The aim is to find, among 11 crystals that contain aluminium, a crystal with a Young's modulus of 98.7 GPa within 9.0 GPa. Candidates are calculated one after another with PET-OMat-S in UPET. Below, the mean nearest-neighbour distance of each candidate is given as found in earlier calculations.

| candidate | structure | mean nearest-neighbour distance (Å) |
|---|---|---|
| Al2Ga3InN6 | P31m | 1.947 |
| Al4Co3Ni | R3 | 2.395 |
| CrAlInCu | P4mm | 2.658 |
| EuAlGa3 | I4mm | 2.726 |
| Al4InN5 | Immm | 2.032 |
| Ta4AlInC2 | P-6m2 | 2.375 |
| AlSbAsN | P3m1 | 2.160 |
| Al3GaSbAs3 | Ima2 | 2.510 |
| Al4CuRu | R-3m | 2.522 |
| Sc2Al3InN6 | P31m | 1.958 |
| Al2Ga2SbN3 | Pm | 2.023 |

Within crystals that contain aluminium, those with a larger mean nearest-neighbour distance have mostly shown a lower Young's modulus in earlier results, and this guides the search.

The search begins with Al4Co3Ni. Its Young's modulus is 179.2 GPa.

Since the value is too high, we turn to CrAlInCu, with a larger mean nearest-neighbour distance of 2.658 Å. The result is 123.9 GPa.

The result lies above the target. The next candidate therefore has a larger mean nearest-neighbour distance: EuAlGa3, at 2.726 Å, which gives 38.8 GPa.

The search ends here without a match. From the results so far and the rule that guided the search, the wanted crystal should have a mean nearest-neighbour distance between 2.658 Å and 2.726 Å, but none of the untried candidates falls in that range. The closest result came from CrAlInCu, at 123.9 GPa.